Finding the share of Te replaced by S that gives MgZnCd2Te4 (I-4) a target mean nearest-neighbour distance

Using PET-OMat-S in UPET, I searched for the share of Te replaced by S that gives MgZnCd2Te4 (I-4) a mean nearest-neighbour distance of 2.44 Å, within 0.02 Å. My calculations cover 0, 25, 50, 75 and 100 % and nothing else.

Starting at 75 %, I get 2.48 Å.

Too high so far. Since a single run does not fix the direction, I run at 100 % as well and get 2.43 Å.

That is close enough to the target of 2.44 Å, and the search ends here.